Problem: which of 11 crystals that contain barium has a Young's modulus of 221.0 GPa, within 6.0 GPa? We calculate the Young's modulus one candidate at a time, with MACE-MPA-0 in MACE. Earlier calculations give the formation energy of each candidate. The table below lists these values.

| candidate | structure | formation energy (eV/atom) |
|---|---|---|
| Ba3ZrSn2O9 | P-3m1 | -2.6939 |
| BaNb2PbO6 | P4mm | -2.4840 |
| Ba2Li2Mg2O5 | P-3m1 | -2.2570 |
| Ba3Hf2SnO9 | P4/mmm | -3.1303 |
| Ba3Ru2O7 | I4/mmm | -2.0326 |
| BaCaAl7Ga | P2 | -0.2259 |
| BaHfAl2O6 | P4/mmm | -2.9703 |
| Ba2YNbO6 | P4/mmm | -3.0827 |
| Ba3Sn2B6O16 | P-1 | -2.5687 |
| Ba4CaSn5O15 | P4/mmm | -2.3092 |
| Ba2TiSnO6 | Fm-3m | -2.7761 |

Earlier results for crystals that contain barium show a trend. Those with a higher formation energy mostly have a lower Young's modulus. We use this to guide the choice.

First we take BaNb2PbO6. Its Young's modulus is 154.7 GPa. The result falls short of the target. The next candidate should have a lower formation energy. We take Ba3Hf2SnO9, whose formation energy is -3.1303 eV/atom, and obtain 228.1 GPa. The linear estimate gives a formation energy of -3.0678 eV/atom. The best match left is Ba2YNbO6, at -3.0827 eV/atom. The calculation gives 166.2 GPa. Step one is to fix the range. By the search rule and the results so far, the formation energy of the wanted crystal lies between -3.1303 eV/atom and -3.0827 eV/atom. Step two is to compare the untried candidates with this range. No candidate falls within it. The closest result stays with Ba3Hf2SnO9, at 228.1 GPa.